## Which share of Br replaced by I gives the wanted density for Li4BrCl3 (R-3m)

Target: a density of 2.575 g/cm³ for Li4BrCl3 (R-3m), within 0.010 g/cm³. The setting to vary is the share of Br replaced by I. All runs use PBE in GPAW. Only 0, 33.3, 66.7 and 100 % can be used. Other settings are not available for runs.

The first run is at 66.7 %. It gives 2.668 g/cm³. The value is too high. With only one run, the right direction is unclear. The second run, at 0 %, gives 2.472 g/cm³. The last two runs define a straight line. It meets the target near 35 %. The run is made at 33.3 %, the nearest setting, and gives 2.571 g/cm³. This is within the tolerance. The search ends.